# Share of In replaced by Al and the density of In2HgSe4 (I-4)

For In2HgSe4 (I-4), the question was at which share of In replaced by Al its density would equal 5.93 g/cm³, within 0.05 g/cm³. It was answered with PET-OMAD-S calculations run in UPET. Only 0, 25, 50, 75 and 100 % were available as settings for the runs.

The starting point was 75 %, where the value came out as 5.63 g/cm³. The value fell short of the target, and one run alone gave no direction. A run at 25 % followed and gave 6.02 g/cm³. The target lay between the results at 25 % and 75 %, so the next run was at 50 %, between them. It gave 5.77 g/cm³. No setting met the target. The target of 5.93 g/cm³ lay between the results for the neighbouring settings 25 % and 50 %, but neither result was within the tolerance. The closest was 25 %, with 6.02 g/cm³. A straight line between the two results reaches the target at about 34 %.

Every run mentioned above appears in the table below, in the order it was made.

| share replaced (%) | density (g/cm³) |
|---|---|
| 75 | 5.63 |
| 25 | 6.02 |
| 50 | 5.77 |